# Target surface energy for TiN (rock salt): search over thickness of a film with (110) faces

The aim is to find the thickness of a film with (110) faces at which the surface energy of TiN (rock salt) reaches 3.049 J/m², within 0.005 J/m². This is determined by calculations with PBEsol in Quantum ESPRESSO 7.5. Calculations are available only at the following settings: 4.5, 6, 7.4 and 8.9 Å.

The search starts at 4.5 Å, with a result of 3.142 J/m².

The first run used the extreme setting at one end of the available range, and its value was already too high. Only settings on one side of it could therefore bring the value down, and the next run used 6 Å, which gave 3.051 J/m². This lies within the tolerance of the target value, and the search ends here.